Among 10 crystals that contain indium, I look for one with a maximum zone-centre phonon frequency without LO shift of 178.5 cm⁻¹, allowing 20.0 cm⁻¹ either way. Each candidate is calculated separately with PET-MAD-S 1.6 in UPET 0.3.1.

For each candidate, the mean nearest-neighbour distance is known from earlier calculations and is given here.

```
candidate     structure  mean nearest-neighbour distance (Å)
AlInAu2S4        P222_1                                2.344
Al2GaIn2N5           Cm                                1.954
Ga2InBi2P         I-4m2                                2.630
Ga2InB3As2P4         P1                                2.114
NaIn3Sb2Te2       P-4m2                                2.855
InCuTe2           I-42d                                2.644
InAlN2              R3m                                1.952
In3BN4               Cm                                1.853
GaIn3Sb4            R3m                                2.769
Sc3Ga2InN6           C2                                2.176
```

Earlier results for crystals that contain indium show that those with a larger mean nearest-neighbour distance mostly have a lower maximum zone-centre phonon frequency without LO shift. I use this to guide my choice.

The first candidate is GaIn3Sb4. Its maximum zone-centre phonon frequency without LO shift comes out as 210.9 cm⁻¹. Since the value is too high, I choose a crystal with a larger mean nearest-neighbour distance, namely NaIn3Sb2Te2 at 2.855 Å. Its result is 193.4 cm⁻¹. So this is the crystal the search was after, and I stop here.